### On the substitution energy of tellurium-doped crystals that contain iodine and the search for a target value

Among 10 tellurium-doped crystals that contain iodine, we seek one with a substitution energy of 2.81 eV within 0.10 eV. The substitution energy is calculated for one candidate at a time with PBEsol in VASP.

Previously calculated values of the distance to the site's neighbours are available for all candidates and are reported in the table that follows.

| candidate | crystal structure | defect | mean distance to neighbours (Å) |
|---|---|---|---|
| KNaI2 | R-3m | Te-doped, cell of 28 atoms | 3.384 |
| AgI | wurtzite | Te-doped, cell of 36 atoms | 2.659 |
| RbKIBr | P4/mmm | Te-doped, cell of 32 atoms | 3.496 |
| CuI | zinc blende | Te-doped, cell of 32 atoms | 2.475 |
| Ba2AgIO6 | Fm-3m | Te-doped, cell of 40 atoms | 1.954 |
| MgIBr | – | Te-doped, sheet, cell of 36 atoms | 2.872 |
| Ca3PI3 | I4_132 | Te-doped, cell of 28 atoms | 3.094 |
| Cr5P4I4 | P3m1 | Te-doped, cell of 26 atoms | 2.678 |
| KI | CsCl type | Te-doped, cell of 32 atoms | 3.652 |
| Hg2AsI | R3m | Te-doped, cell of 28 atoms | 2.847 |

As earlier results for tellurium-doped crystals that contain iodine show, candidates whose distance to the site's neighbours is larger usually have a substitution energy that is higher as well. The search is steered by this trend.

Calculation of the substitution energy of Te-doped MgIBr, the first candidate, gives 2.36 eV.

The value lies below the target. The next candidate, Te-doped Ca3PI3, has a larger distance to the site's neighbours of 3.094 Å and gives 2.18 eV.

Contrary to the rule of thumb, Te-doped Ca3PI3 moved the result away from the target. Evidently the distance to the site's neighbours does not account for everything, and the search goes on. With the result too low, Te-doped KNaI2 is selected for its larger distance to the site's neighbours (3.384 Å). Its calculated value is 2.74 eV.

Its result meets the target of 2.81 eV, so this is the crystal that was looked for.